**Which of the crystals that contain hafnium reaches the wanted density of states near the Fermi level**

Which of 11 crystals that contain hafnium has a density of states near the Fermi level of 0.252 states/eV per atom, within 0.030 states/eV per atom? The candidates were calculated one at a time with PBE in GPAW to answer this. Each candidate's mean atomic mass, available before the search, appears in the table below.

```
candidate           mean atomic mass (u)
Hf4Ru2BN (P-3m1)                   117.6
Hf3Sb (P6_3/mmc)                   164.3
MgHf (WC type)                     101.4
CaMgHf2P4 (P4/mmm)                  68.2
HfNi2W (Pmmm)                      119.9
HfN (zinc blende)                   96.2
HfVMn (Imma)                        94.8
Hf4CoCu (C2/m)                     139.4
HfW3Si3Ge (Pm)                     110.9
HfTiGe2 (Amm2)                      92.9
HfCdAu2Sn2 (R3m)                   153.7
```

The choice of candidates was guided by a trend seen earlier for crystals that contain hafnium: where the mean atomic mass is higher, the density of states near the Fermi level is mostly higher as well.

The search begins with HfVMn, which gives a density of states near the Fermi level of 0.664 states/eV per atom. Since the result lies above the target, the next candidate has a lower mean atomic mass. It is CaMgHf2P4, at 68.2 u, and it gives 0.237 states/eV per atom. This crystal meets the target within the tolerance and ends the search.